Target effective hole mass within crystals that contain arsenic

Among 13 crystals that contain arsenic, the search looks for an effective hole mass of 0.27 mₑ, within 0.01 mₑ. Each candidate is calculated in turn with WC in GPAW 26.7.0. For each candidate, the band gap from earlier calculations is as follows.

```
candidate,band gap (eV)
SrAsH (R3m),0.47
AlGa3AsP3 (Cm),1.36
Al3Sb2As (I-4m2),0.90
Al3Ga3Sb2As3P (P31m),0.89
Al3As2P (Cm),1.30
Al3As2P (Cc),1.34
Al2Ga2SbAs2P (Aem2),0.64
Al3SbAs2 (P3m1),0.69
Al3AsP2 (I-4m2),1.36
GaAlAs2 (R3m),0.78
Ga2In2AsP3 (Amm2),0.52
Mg3AsP (Pmm2),1.17
Ga5As4P (I-4),0.58
```

The choice is guided by earlier results for crystals that contain arsenic: where the band gap is larger, the effective hole mass is mostly larger as well.

Calculated first, Al3AsP2 has an effective hole mass of 0.30 mₑ.

That is too high, so a crystal with a smaller band gap is next: Al3As2P (Cm), at 1.30 eV. It gives 0.27 mₑ.

Al3As2P (Cm) hits the target of 0.27 mₑ with 0.27 mₑ, after two runs.